The task is to find which of 12 crystals that contain oxygen has a band gap of 2.304 eV, within 0.200 eV. The band gap is calculated one candidate at a time with r2SCAN in GPAW. The crystal structures themselves had been relaxed beforehand with a different method, PBEsol.

What we did know from the start is the mean atomic mass of each crystal:

```
candidate      structure  mean atomic mass (u)
MgAlGaO4            Imma                  26.4
SnO2              P3_221                  50.2
ScTaO4             P-4m2                  48.3
ScAl4Ga2InO12         P1                  30.0
MgGa2O4           spinel                  32.5
Al2O3                R3m                  20.4
Al3GaO6              R-3                  24.7
SiGeO4              Cmmm                  27.5
ZnO             wurtzite                  40.7
Ca2SiGeSn2O10         C2                  36.1
Cu7AgO4             R-3m                  51.4
AlNO4             P3_121                  17.5
```

A helpful pattern from earlier work on crystals that contain oxygen is that those with a higher mean atomic mass mostly have a smaller band gap. We can use that to decide which candidate to try.

1. Starting with Ca2SiGeSn2O10, the calculated band gap is 3.773 eV.
2. This is more than the target, which points toward a higher mean atomic mass. ScTaO4, with 48.3 u, gives 3.023 eV.
3. The value is too high. Going to a higher mean atomic mass leads to Cu7AgO4 at 51.4 u, which gives 0.707 eV.
4. A linear estimate from the last two runs gives a mean atomic mass of roughly 49.3 u. The nearest crystal still available is SnO2 (50.2 u), with a result of 2.315 eV.

This is close enough to the target of 2.304 eV, so the search ends here, after four runs.